Among 12 cadmium-doped crystals, which one has a change in volume per atom equal to 1.8 %, to within 0.1 %? We answer this by calculating the change in volume per atom of candidates in turn, using PET-OMat-S in UPET 0.3.1.

Earlier calculations have provided the distance to the site's neighbours for every candidate. These are collected in the following table.

```
candidate    crystal structure                      defect  mean distance to neighbours (Å)
AlIn2Sb3                  P3m1  Cd-doped, cell of 24 atoms                            2.847
GaCo                 CsCl type  Cd-doped, cell of 32 atoms                            2.602
LiAlH4                   P-43m  Cd-doped, cell of 48 atoms                            1.846
Ga5In3N8                  P3m1  Cd-doped, cell of 48 atoms                            2.262
Mg2GeO4                 spinel  Cd-doped, cell of 56 atoms                            2.257
Mg2AlAgTe4               I-42m  Cd-doped, cell of 40 atoms                            2.839
AlP                zinc blende  Cd-doped, cell of 54 atoms                            2.524
Al2Ga3InSb6               P3m1  Cd-doped, cell of 36 atoms                            2.814
In2AsP                    P3m1  Cd-doped, cell of 36 atoms                            2.625
K2SnAs2S6                  P-3  Cd-doped, cell of 33 atoms                            2.532
GaInTe2                 I4/mcm  Cd-doped, cell of 32 atoms                            2.870
B6Sb5N                    P31m  Cd-doped, cell of 36 atoms                            2.112
```

In earlier results for cadmium-doped crystals, those with a larger distance to the site's neighbours have mostly had a smaller change in volume per atom, so we choose candidates with this in mind.

1. We begin with Cd-doped AlP, and its change in volume per atom is found to be 1.0 %.
2. The result is below the target. The next candidate should have a smaller distance to the site's neighbours, and Cd-doped Mg2GeO4, at 2.257 Å, gives 1.7 %.

This is the crystal we were looking for, so the search ends here.